# Finding a crystal with a target transverse speed of sound among crystals that contain gold

Which of 12 crystals that contain gold has a transverse speed of sound of 1.280 km/s, within 0.030 km/s? To answer this, we run PET-MAD-S 1.6 calculations in UPET, one candidate at a time.

Earlier calculations give the mean nearest-neighbour distance of each candidate, as listed below.

| candidate | structure | mean nearest-neighbour distance (Å) |
|---|---|---|
| AgAuPd2Sn | P3m1 | 2.69 |
| Cu3Au2PdSn6 | R3 | 2.62 |
| Cs4Au4I3Br9 | Amm2 | 2.81 |
| Ca2AuN | R3m | 2.60 |
| Mg2AgAu | P4/mmm | 2.84 |
| In2AuSn2Sb | R3m | 2.91 |
| InAuPd2Sn | P3m1 | 2.70 |
| InCu2Au | P-3m1 | 2.67 |
| AlGaAu | half-Heusler | 2.62 |
| Li2Ag3Au3 | P-3m1 | 2.77 |
| AuPd | P4/mmm | 2.82 |
| Ag9AuBi2 | Cmmm | 2.93 |

The choice follows a trend from earlier results. In crystals that contain gold, the transverse speed of sound is mostly lower when the mean nearest-neighbour distance is larger.

For the first candidate, In2AuSn2Sb, we obtain 1.324 km/s.

Because the result is too high, we move to a larger mean nearest-neighbour distance and choose Ag9AuBi2 (2.93 Å). Its result is 1.254 km/s.

That is close enough to 1.280 km/s, and the search ends with this crystal.